A target volume per atom among crystals that contain gallium

We have 14 crystals that contain gallium. We want one whose volume per atom is 11.7 Å³, give or take 0.6 Å³. Candidates are calculated one by one with r2SCAN-L in VASP 6.6.1. We start from the mean atomic mass, which is known for all candidates:

```
candidate	mean atomic mass (u)
Ga2Cu3Ag (P3m1)	72.99
GaInAg2TeSe3 (P1)	95.60
Ga2CdSnAs4 (I-42m)	83.78
GaN (wurtzite)	41.87
AlGaInSb3 (I4mm)	96.13
Ga3Cu2 (P-3m1)	67.25
Ga2Ag2TeSe3 (C2)	89.96
Ti2GaN (P6_3/mmc)	44.87
Ga2Ru (P4/mmm)	80.17
Ti3Ga (Cu3Au type)	53.33
HfGaAu (half-Heusler)	148.39
Ga7In (I4/mmm)	75.36
Ga3AsN2 (I-4m2)	52.02
GaSbN2 (R-3m)	54.87
```

Earlier results for crystals that contain gallium show a pattern. Those with a higher mean atomic mass mostly have a larger volume per atom. This guides our choice.

Our first choice is AlGaInSb3. The calculation gives 27.3 Å³. The result is above the target. We move to GaN, with a lower mean atomic mass of 41.87 u. Its result is 11.5 Å³. So this crystal is the one sought. We stop here.